## A screen of sheets that contain tungsten by electron affinity

We look for a crystal with an electron affinity of 3.83 eV, allowing 0.06 eV, among 11 sheets that contain tungsten. One candidate at a time is calculated with rVV10 in the unnamed plane-wave code. Earlier calculations give the mean nearest-neighbour distance for every candidate, as listed below.

| candidate | form | mean nearest-neighbour distance (Å) |
|---|---|---|
| ZnWO4 | single layer | 1.8687 |
| WTe2 | 2 layers | 2.7672 |
| WMoTe3S | 2 layers | 2.5985 |
| HfW2O8 | single layer | 1.8118 |
| WMoO6 | 2 layers | 1.7906 |
| W2MoS6 | single layer | 2.4354 |
| WTeSe | 2 layers | 2.6453 |
| WSe2 | 5 layers | 2.5732 |
| WMoTe4 | 4 layers | 2.7653 |
| WMoSe4 | 2 layers | 2.5685 |
| Ag2WSe4 | 2 layers | 2.4798 |

Within sheets that contain tungsten, the electron affinity has mostly been smaller where the mean nearest-neighbour distance is larger, according to earlier results. This rule, limited to sheets that contain tungsten, steers the choice of candidates.

The first candidate is WMoTe4, with an electron affinity of 4.00 eV.

That is too high, so the next candidate has a larger mean nearest-neighbour distance: WTe2, with 2.7672 Å. It gives 3.82 eV.

That is within the tolerance of the target, and this crystal is the one we wanted.